The target is a band gap of 4.217 eV, within 0.100 eV. The candidates are 11 crystals of 5 elements. They are calculated one after the other with PBEsol in GPAW 26.7.0. All structures come from an earlier relaxation with LDA. Each candidate's mean atomic mass is already available. The table shows it:

| candidate | structure | mean atomic mass (u) |
|---|---|---|
| BaSrHfSnO6 | P4mm | 62 |
| SrCaZrTiO6 | I-4 | 36 |
| Cr3Ag3Te3Se2S | Cm | 88 |
| Ba2SrCaTi4O12 | I4/mmm | 39 |
| SrHfTiPbO6 | I-4 | 62 |
| LiLaTi4Pb2O12 | I4/mmm | 47 |
| Li4Fe4Te3SeS4 | P3m1 | 53 |
| Cr3Ag3Te3SeS2 | Cm | 84 |
| Li6Zn2Pt6GeSn | Fmm2 | 96 |
| Ca2MgCdSi4O12 | C2 | 26 |
| Ca2LiLaTi4O12 | I4/mmm | 30 |

We rely on a trend seen in crystals of 5 elements. There, the band gap is mostly smaller when the mean atomic mass is higher. The trend applies only to crystals of 5 elements.

1. We start with Li6Zn2Pt6GeSn, which gives 0.000 eV.
2. Too low. Next comes Ca2LiLaTi4O12, whose mean atomic mass is lower at 30 u. Its result is 1.994 eV.
3. This is too low. The next candidate should have a lower mean atomic mass. Ca2MgCdSi4O12, at 26 u, gives 4.269 eV.

This crystal is the one we were looking for. The search ends after three runs.